**Finding the share of O replaced by S that gives ZrTi3O8 (Cmmm) a chosen mean nearest-neighbour distance**

The task is to find the share of O replaced by S at which ZrTi3O8 (Cmmm) has a mean nearest-neighbour distance of 2.117 Å. A result within 0.020 Å counts. We use PBE in Quantum ESPRESSO. Our choice is limited to 0, 25, 62.5, 75 and 100 %. Any other setting is outside what we can compute.

We begin with a run at 100 %. It returns 2.391 Å. We started at the extreme setting. The value was too high. So we can only move in one direction, and 62.5 % comes next. It gives 2.081 Å.

Now the target is bracketed. It falls between the values at 62.5 % and 100 %. We run at 75 %, in between. The result is 2.178 Å. None of the settings gives a result within the tolerance. The target of 2.117 Å is bracketed by the neighbours 62.5 % and 75 %. Of these, 62.5 % comes closest, with 2.081 Å. If we join the two results by a straight line, the target sits at about 67 %.